Which of these 15 crystals of space group P6/mmm has a maximum zone-centre phonon frequency without LO shift of 481.88 cm⁻¹, within 50.00 cm⁻¹? I calculated the maximum zone-centre phonon frequency without LO shift one candidate at a time with PBEsol in VASP. Here is the mean nearest-neighbour distance for each candidate, taken from earlier calculations.

\begin{tabular}{lr}
\hline
candidate & mean nearest-neighbour distance (Å) \\
\hline
LaNi2 & 2.5624 \\
AuC6 & 1.6507 \\
SrHfCu10 & 2.5161 \\
BaGa2 & 2.8769 \\
TaGa2 & 2.6276 \\
LaSi2 & 2.6471 \\
TaB2 & 1.9969 \\
Sc2O3 & 2.1119 \\
LiInC12 & 1.6350 \\
ThAu2 & 2.8986 \\
TaAl2 & 2.6427 \\
LaNi3B2 & 2.2583 \\
NbC2 & 1.9966 \\
HfTiB4 & 1.9940 \\
BaAu2 & 2.9985 \\
\hline
\end{tabular}

The choice leans on earlier results for crystals of space group P6/mmm, where a larger mean nearest-neighbour distance has mostly meant a lower maximum zone-centre phonon frequency without LO shift. I started with LaNi2, which gives a maximum zone-centre phonon frequency without LO shift of 244.82 cm⁻¹. That's too low, so next is a crystal with a smaller mean nearest-neighbour distance: LaNi3B2, at 2.2583 Å. It gives 522.70 cm⁻¹. That is the one. Finished after two runs.